Searching among crystals of three elements for a prescribed maximum zone-centre phonon frequency without LO shift

Calculations with VASP 6.6.1, using PBEsol, are performed candidate by candidate in order to find which of 12 crystals of three elements has a maximum zone-centre phonon frequency without LO shift of 506.8 cm⁻¹, within 30.0 cm⁻¹.

For each candidate the bulk modulus has been computed before, and the results are set out here.

| candidate | bulk modulus (GPa) |
|---|---|
| Zn3CdO4 (P-4m2) | 133.6 |
| LiTaF6 (R-3) | 4.6 |
| In5As2P3 (R3m) | 60.9 |
| NaScSe2 (R-3m) | 46.7 |
| CaCd2Sb2 (P-3m1) | 45.1 |
| AlB2N3 (P3m1) | 288.1 |
| ZrSnS4 (I-4) | 10.6 |
| Si4GeC5 (I-4) | 213.9 |
| Cd4HgTe5 (Imm2) | 40.8 |
| GaB3P4 (P-43m) | 139.2 |
| MgZn4S5 (I-4) | 74.4 |
| CdGeO3 (R-3) | 166.2 |

Among crystals of three elements, a higher bulk modulus has generally gone together with a higher maximum zone-centre phonon frequency without LO shift in earlier results. The search makes use of this. For AlB2N3, the first crystal calculated, the maximum zone-centre phonon frequency without LO shift is 1158.4 cm⁻¹. Being too high, the result points towards a lower bulk modulus. The choice falls on MgZn4S5 (74.4 GPa), which gives 359.6 cm⁻¹. On a linear estimate from the last two results, the target corresponds to a bulk modulus of roughly 113.8 GPa. The closest remaining candidate is Zn3CdO4, at 133.6 GPa, which yields 521.0 cm⁻¹. The result agrees with the target of 506.8 cm⁻¹ to within the tolerance, so this crystal is the one required.